### Solving for pressure: the density of CuBiF4 (R-3m)

The task: find the pressure at which CuBiF4 (R-3m) has a density of 7.2 g/cm³, to within 0.1 g/cm³. We compute with PET-OMat-S in UPET 0.3.1. The set of possible settings consists of 0, 2.5, 5, 7.5 and 10 GPa and nothing in between.

The search begins at 10 GPa, which gives 7.4 g/cm³. The current result is too high. We use the fact that pressure raises the density and choose 5 GPa as the next setting. This run gives 7.0 g/cm³. A straight line through the last two runs reaches the target at about 7.5 GPa. The nearest available setting, 7.5 GPa, gives 7.2 g/cm³. With this run the target 7.2 g/cm³ is met within the tolerance. The search is complete after three runs.